This search looks for the biaxial strain in its plane that gives W2Te3S (single layer) a film height of 3.707 Å, within 0.007 Å. All runs use PBEsol in VASP 6.6.1. Only a fixed set of settings is available for runs, namely -1.5, 0, +1.5 and +3 %.

At 0 %, the first calculation gives 3.761 Å. The value is too high, but one run does not show the direction. We try -1.5 % next and get 3.802 Å. From a straight line through the last two points, the target should be at roughly +2.0 %. At +1.5 %, the nearest setting, we get 3.722 Å. We are closer but not yet there, so the next run goes further, to +3 %. It gives 3.685 Å. Between the neighbouring settings +1.5 % and +3 %, the result passes 3.707 Å, but neither run is close enough to count. The best we have is +1.5 %, with 3.722 Å. If the result changed linearly between the two, the target would be reached at about +2.1 %.